At which biaxial strain in the (010) plane does the in-plane stress of InTlTeSe (Ima2) reach 1.08 GPa, within 0.10 GPa? We answered this with calculations using PBEsol in GPAW. Calculations are available only at -2, -1, +1 and +2 %, so the answer is limited to these settings.

The first run, at -1 %, gives -0.60 GPa. It is known that more stretching needs more tensile stress. As the value so far is too low, the search turned to +1 %, where the result was 0.54 GPa. By a linear estimate from the last two results the target lies near +1.9 %, so the next run was at +2 %, the closest available, giving 1.03 GPa. This is within the tolerance, which ends the search after three runs.